# Maximum zone-centre phonon frequency without LO shift of ZrRuN2 (R-3m) as a function of shear strain between [0001] and [1-100]

The search described here concerns the shear strain between [0001] and [1-100] at which the maximum zone-centre phonon frequency without LO shift of ZrRuN2 (R-3m) attains 606.55 cm⁻¹, allowing a deviation of 1.00 cm⁻¹. It relies on calculations with PET-OMat-S, run in UPET. For this purpose, computations are limited to the values 0, +1.2, +2.4 and +3.6 %.

A first calculation is carried out at 0 % and returns 595.38 cm⁻¹.

The search began at the edge of the range of settings, where the computed value proved too low. All remaining candidates lie on a single side, and among them +1.2 % is examined next, with a result of 596.94 cm⁻¹.

Since the previous change was in the right direction but too small, the setting is advanced to +2.4 %, where the result is 606.73 cm⁻¹.

The target is thereby reached within the tolerance, and the search closes after three runs.